Using PET-MAD-S 1.6+D3(BJ) in UPET 0.3.1, we looked for the share of As replaced by P at which the volume per atom of Ga2In2Sb3As (Cm) equals 29.44 Å³ to within 0.04 Å³. Only the settings 0, 33.3, 66.7 and 100 % are available for runs, so the search is limited to these.

At 0 %, the first calculation yields 29.71 Å³.

Since the extreme setting we began with gave a value that was too high, the search could only proceed in one direction. Running 33.3 % next gave 29.46 Å³.

This lies within the tolerance of the target, so the search ends here, after two runs.